## Searching among crystals that contain carbon for a wanted refractive index at 589 nm with excitons

We search among 10 crystals that contain carbon for one whose refractive index at 589 nm with excitons equals 1.93 to within 0.02. Each candidate is calculated in turn, using HSE06+BSE in VASP 6.6.1. Before these calculations, the crystal structures had been relaxed with a different method, namely HSE06+D3.

The mean atomic mass is already known for every candidate, and the table below lists it.

<table>
<tr><th>candidate</th><th>structure</th><th>mean atomic mass (u)</th></tr>
<tr><td>MgH6C2</td><td>P2_1/c</td><td>6.04</td></tr>
<tr><td>H4CSN2</td><td>P-42_1m</td><td>9.51</td></tr>
<tr><td>H4SeCN2</td><td>Pmc2_1</td><td>15.38</td></tr>
<tr><td>H4CN2O</td><td>P2_1/c</td><td>7.51</td></tr>
<tr><td>ZnH6C2</td><td>P2_1/c</td><td>10.61</td></tr>
<tr><td>H4SeCN2</td><td>P2_1/c</td><td>15.38</td></tr>
<tr><td>CO2</td><td>Pbcn</td><td>14.67</td></tr>
<tr><td>AgCN</td><td>P6mm</td><td>44.63</td></tr>
<tr><td>CdH6C2</td><td>P2_1/c</td><td>15.83</td></tr>
<tr><td>HgH6C2</td><td>P2_1/c</td><td>25.63</td></tr>
</table>

The choice of candidates is guided by what earlier results show for crystals that contain carbon, namely that those with a higher mean atomic mass mostly have a higher refractive index at 589 nm with excitons.

Taking H4CSN2 first, we obtain 1.84.

The result falls short of the target. We therefore choose CO2, with its higher mean atomic mass of 14.67 u, and the calculation gives 1.49.

The calculation for CO2 goes against the rule of thumb, since the result moved away from the target. Other factors besides the mean atomic mass matter, but we continue the search. Because the last value is too low, the next candidate should have a higher mean atomic mass. HgH6C2, at 25.63 u, is chosen and yields 1.92.

This is within the tolerance around the target of 1.93, so the crystal sought has been found.